# Finding a match for a given Debye temperature in crystals of space group C2/m

This memo tracks a search over 11 crystals of space group C2/m. Target Debye temperature: 414 K, within 10 K. Runs use PET-OMat-S in UPET, one crystal at a time. Earlier calculations give the mean nearest-neighbour distance of each candidate:

\begin{tabular}{lr}
\hline
candidate & mean nearest-neighbour distance (Å) \\
\hline
V3CN2 & 2.04 \\
YGaInP3 & 2.67 \\
Ge4Sn3Se7 & 2.82 \\
Al5Cu4Ag & 2.50 \\
Nb5C2N3 & 2.19 \\
ZrHfTiN3 & 2.20 \\
TaAsP & 2.57 \\
CoIr2Ru3 & 2.63 \\
Al2NiAg & 2.56 \\
TiTaAl6 & 2.71 \\
Ni3Cu4 & 2.49 \\
\hline
\end{tabular}

Earlier results on crystals of space group C2/m are used here. In that group, the Debye temperature is mostly lower where the mean nearest-neighbour distance is larger.

Start: Nb5C2N3, with a Debye temperature of 621 K. The result is above target. We move to a larger mean nearest-neighbour distance and pick Al5Cu4Ag (2.50 Å). Result: 414 K. The target was 414 K. This crystal meets it, so the search stops.